This page tracks a search through 12 crystals that contain ruthenium for a density of states near the Fermi level of 1.33 states/eV per atom within 0.04 states/eV per atom, with each candidate calculated separately in FLEUR MaX-R8.1 at the WC level. The crystal structures used here had been relaxed beforehand with PBE. The mean atomic mass is already known for every candidate and is listed below.

```json
[
  {"candidate": "Ti2TaNbRu4 (Pmmm)", "mean atomic mass (u)": 96.7},
  {"candidate": "TiRuSn (P6_3/mmc)", "mean atomic mass (u)": 89.2},
  {"candidate": "Al2NiPtRu (I4mm)", "mean atomic mass (u)": 81.8},
  {"candidate": "Ni2RuGe (Heusler)", "mean atomic mass (u)": 72.8},
  {"candidate": "RuSi2 (fluorite)", "mean atomic mass (u)": 52.4},
  {"candidate": "CoRuSi2 (P4/mmm)", "mean atomic mass (u)": 54.0},
  {"candidate": "Ni2CuRu (P-6m2)", "mean atomic mass (u)": 70.5},
  {"candidate": "LuAg2RuO4 (C2/m)", "mean atomic mass (u)": 69.5},
  {"candidate": "CoRuSi4 (R-3m)", "mean atomic mass (u)": 45.4},
  {"candidate": "LiTlRu2 (I4/mmm)", "mean atomic mass (u)": 103.4},
  {"candidate": "Al4Ni2PtRu (R-3m)", "mean atomic mass (u)": 65.2},
  {"candidate": "SrRuO3 (I4/mcm)", "mean atomic mass (u)": 47.3}
]
```

For crystals that contain ruthenium, earlier results suggest that the mean atomic mass and the density of states near the Fermi level mostly rise together, so those with a higher mean atomic mass tend to have a higher density of states near the Fermi level. This guides the choice.

For TiRuSn, the first candidate, the calculation yields 0.67 states/eV per atom. Below target. A candidate with a higher mean atomic mass is taken: LiTlRu2, mean atomic mass = 103.4 u, giving 1.33 states/eV per atom. That matches the target of 1.33 states/eV per atom closely enough, and this crystal is the one the search was after.